# Screening crystals with the zinc-blende structure for a crystal with a given maximum zone-centre phonon frequency without LO shift

Suppose we need a crystal with a maximum zone-centre phonon frequency without LO shift of 325 cm⁻¹, within 10 cm⁻¹, from a set of 11 crystals with the zinc-blende structure. Calculations with MACE-MPA-0+D3(BJ) in MACE are done for one candidate after another. Earlier calculations give the volume per atom for every candidate, as listed in the following table.

```
candidate	volume per atom (Å³)
InP	25.97
GaP	20.22
InAs	28.74
HgSe	29.74
InSb	34.75
MgS	22.40
InN	15.85
GaSb	28.72
BN	5.90
HgS	26.09
ZnSe	22.83
```

The choice is guided by a trend seen in earlier results for crystals with the zinc-blende structure: a larger volume per atom mostly comes with a lower maximum zone-centre phonon frequency without LO shift.

We begin with InP, which gives 294 cm⁻¹.

This is too low, so we turn to a crystal with a smaller volume per atom: ZnSe, with 22.83 Å³. It gives 205 cm⁻¹.

The result for ZnSe moved away from the target, against the rule of thumb, so the volume per atom is evidently not all that matters. Being below the target, this points to a smaller volume per atom, so we try GaP at 20.22 Å³. It yields 342 cm⁻¹.

Joining the two most recent results by a straight line, the target should lie at a volume per atom of roughly 20.54 Å³. We therefore try MgS (22.40 Å³) and obtain 323 cm⁻¹.

The result agrees with 325 cm⁻¹ within the tolerance, so this is the crystal that was sought.